### Setting the density of TiCo2IrSi4 (Pm) through adjustment of the pressure

The question addressed here is which pressure gives TiCo2IrSi4 (Pm) a density of 8.54 g/cm³, to within 0.03 g/cm³. Runs are carried out with PET-OMAD-S in UPET. The set of permitted settings is limited to 0, 4, 8, 12 and 16 GPa, and any run must use one of these.

Starting at 0 GPa yields 7.94 g/cm³. It is known that pressure raises the density. With the present value too low, the search therefore moves to 4 GPa, which returns 8.10 g/cm³. On a linear estimate from the two most recent runs, the target lies near 15.0 GPa. A run at 16 GPa, the nearest available setting, gives 8.53 g/cm³. The target is reached to within tolerance, and the search ends.

The table below gives each of the runs described above, in the order in which they were completed.

| pressure (GPa) | density (g/cm³) |
|---|---|
| 0 | 7.94 |
| 4 | 8.10 |
| 16 | 8.53 |